The question is which of 11 crystals of space group I4/mmm has a mean nearest-neighbour distance of 2.0619 Å, within 0.0400 Å. The mean nearest-neighbour distance is calculated for one candidate at a time with rVV10 in the unnamed code.

The following table lists the candidates with their previously known mean atomic mass.

```json
[
  {"candidate": "ZnPb2Br6", "mean atomic mass (u)": 106.6},
  {"candidate": "Ti2CS2", "mean atomic mass (u)": 34.4},
  {"candidate": "BaMg2Ge2", "mean atomic mass (u)": 66.2},
  {"candidate": "Tl4BiSb3", "mean atomic mass (u)": 174.0},
  {"candidate": "Ti2Se2C", "mean atomic mass (u)": 53.1},
  {"candidate": "ZnPb2Cl6", "mean atomic mass (u)": 76.9},
  {"candidate": "Ta5Te2", "mean atomic mass (u)": 165.7},
  {"candidate": "ZnPb2F6", "mean atomic mass (u)": 66.0},
  {"candidate": "Ti2CO2", "mean atomic mass (u)": 27.9},
  {"candidate": "Au5HBr4", "mean atomic mass (u)": 130.5},
  {"candidate": "PbSe", "mean atomic mass (u)": 143.1}
]
```

Among crystals of space group I4/mmm, earlier results indicate that a higher mean atomic mass mostly goes with a larger mean nearest-neighbour distance. The search uses this as a guide.

1. The search starts with ZnPb2F6, for which the calculation gives 2.2387 Å.
2. The result lies above the target. Moving to a lower mean atomic mass, the next candidate is Ti2CS2 (34.4 u), which gives 2.2529 Å.
3. With Ti2CS2, the search moved away from the target rather than toward it, in contradiction to the rule of thumb. Evidently more than the mean atomic mass is involved. The search is carried on from here. Because the result lies above the target, the choice falls on a crystal with a lower mean atomic mass, namely Ti2CO2 (27.9 u). The calculated value is 2.0653 Å.

This crystal is therefore the one sought, and the search ends here.